### Pressure and the lattice parameter c of Ta2O5 (Cmmm)

The aim is to find the pressure at which the lattice parameter c of Ta2O5 (Cmmm) reaches 3.852 Å, within 0.002 Å. Calculations with PBE in SIESTA 5.4.2 are used to answer this. Runs can be carried out at 0, 2.5, 5 and 7.5 GPa, and at no other settings.

The search begins at 0 GPa, where the result is 3.886 Å. Given that pressure usually shortens the lattice parameters, and that the present value is too high, the setting 5 GPa follows. Its result is 3.863 Å. Drawing a straight line through the two most recent results puts the target near 7.4 GPa. The closest setting that can be used, 7.5 GPa, yields 3.852 Å. With this value inside the tolerance, no further runs are needed.